Among 10 films with (001) faces, one with a minimum direct gap of 0.92 eV to within 0.10 eV is sought. Each candidate in turn is calculated with PBEsol in the unnamed code.

Earlier calculations give the mean nearest-neighbour distance of each candidate, as listed below.

<table>
<tr><th>candidate</th><th>crystal structure</th><th>film</th><th>mean nearest-neighbour distance (Å)</th></tr>
<tr><td>MgTaNbO6(001)</td><td>P-42_1m</td><td>9.2 Å</td><td>1.877</td></tr>
<tr><td>Th2CeO6(001)</td><td>Immm</td><td>11.7 Å</td><td>2.295</td></tr>
<tr><td>Zr5Si5S4O16(001)</td><td>–</td><td>13 Å, S at the surface</td><td>1.798</td></tr>
<tr><td>PbSe(001)</td><td>–</td><td>9 Å, Pb at the surface</td><td>2.960</td></tr>
<tr><td>Pb2TeSe(001)</td><td>C2/m</td><td>14.5 Å</td><td>2.980</td></tr>
<tr><td>ZrSiO4(001)</td><td>I4_1/a</td><td>13.1 Å</td><td>1.735</td></tr>
<tr><td>SrHfO3(001)</td><td>Pnma</td><td>11.5 Å</td><td>2.104</td></tr>
<tr><td>WPbS4(001)</td><td>I4_1/a</td><td>11.6 Å</td><td>2.312</td></tr>
<tr><td>BeInN(001)</td><td>Cmce</td><td>5.0 Å</td><td>1.768</td></tr>
<tr><td>ZrTiO4(001)</td><td>P2/c</td><td>12.7 Å</td><td>1.931</td></tr>
</table>

Since earlier results for films with (001) faces mostly pair a larger mean nearest-neighbour distance with a smaller minimum direct gap, the candidates are chosen accordingly.

1. The search starts with BeInN(001), which gives 1.07 eV.
2. To bring the value down, a crystal with a larger mean nearest-neighbour distance is needed. Zr5Si5S4O16(001), with 1.798 Å, gives 1.68 eV.
3. The rule of thumb fails for Zr5Si5S4O16(001), whose result lies further from the target. Other things besides the mean nearest-neighbour distance matter, and the search continues. To bring the value down, a crystal with a larger mean nearest-neighbour distance is needed. SrHfO3(001), with 2.104 Å, gives 3.79 eV.
4. The value for SrHfO3(001) departs from the target, which the rule of thumb did not predict. The mean nearest-neighbour distance is thus not all that counts, and the search proceeds. To bring the value down, a crystal with a larger mean nearest-neighbour distance is needed. PbSe(001), with 2.960 Å, gives 0.68 eV.
5. This is too low, so a crystal with a smaller mean nearest-neighbour distance comes next: WPbS4(001), with a mean nearest-neighbour distance of 2.312 Å. It gives 0.92 eV.

This crystal is therefore the one sought, and the search ends.